The task is to find which of 13 crystals that contain tin has an effective electron mass of 0.547 mₑ, within 0.010 mₑ. We calculate the effective electron mass for one candidate at a time with PBE in GPAW 26.7.0. The crystal structures had been relaxed with PBEsol before these calculations. The table below lists the minimum direct gap of each candidate, taken from earlier calculations.

```
candidate           minimum direct gap (eV)
Ti2SnO6 (C222)                          3.5
Ge2SnTe2Se (P3m1)                       0.4
Si3SnC4 (Amm2)                          1.3
Na2SnSe3 (P-1)                          1.2
Hf3SnO8 (Immm)                          2.6
Ge2SnN4 (R3m)                           1.0
SnSiO4 (C222_1)                         3.1
HfSnO4 (P-4m2)                          2.1
ZrSnPb2O6 (Fm-3m)                       2.5
Si3SnO8 (Immm)                          3.3
Ba2ZrSnO6 (P4/mmm)                      2.7
Si4SnC5 (P3m1)                          2.2
GeSnS4 (I-4)                            2.1
```

For crystals that contain tin, earlier results suggest that the minimum direct gap and the effective electron mass rise together: a larger minimum direct gap mostly means a larger effective electron mass. The choice of candidate follows this rule. For Si3SnC4, the first crystal we try, the result is 0.297 mₑ. We are below the target. The next crystal, HfSnO4, has a larger minimum direct gap (2.1 eV) and gives 0.296 mₑ. The result for HfSnO4 breaks the rule of thumb, a reminder that the minimum direct gap is not the only factor. The search continues. To bring the result up, we choose Ba2ZrSnO6, whose minimum direct gap of 2.7 eV is larger. Its result is 0.317 mₑ. The value is below the target, so we go to a larger minimum direct gap. SnSiO4, with 3.1 eV, gives 0.547 mₑ. This crystal meets the target of 0.547 mₑ within the tolerance, so we stop after four runs.